Using PBEsol+D3 in GPAW, the biaxial strain in the (0001) plane is varied until the volume per atom of Al3SbAs2 (P3m1) lies within 0.080 Å³ of 24.529 Å³. The available settings were limited to -4.5, -3, -1.5 and 0 %.

A first run is made at −3 % and gives 23.502 Å³.

So far the result is too low, and because stretching a crystal usually gives it more volume, the search moves to 0 %. There the calculation gives 24.547 Å³.

This is within the tolerance, and the search ends after two runs.

Between the runs, an interpolation places the setting for exactly 24.529 Å³ near −0.05 %.